We want the pressure at which In3Co4Au (P-6m2) has a lattice parameter a of 2.849 Å, give or take 0.004 Å. The runs below use PBEsol in the unnamed plane-wave code. For this one, runs can be done at 0, 2.5, 5 and 7.5 GPa and nowhere in between.

Starting at 0 GPa, the run gives 2.885 Å.

At this point the result is too high. The physics helps here: pressure usually shortens the lattice parameters. So 2.5 GPa is the sensible next step, and it returns 2.861 Å.

Moving on in the same direction, to 7.5 GPa, gives 2.824 Å.

Fitting a straight line to the last two runs suggests 4.1 GPa. The closest setting on offer is 5 GPa, and the result is 2.842 Å.

No setting hits the target. The neighbouring settings 2.5 GPa and 5 GPa give results on either side of 2.849 Å, but neither is within the tolerance. The closer one is 5 GPa, with 2.842 Å. A straight line between the two results reaches 2.849 Å at about 4.1 GPa.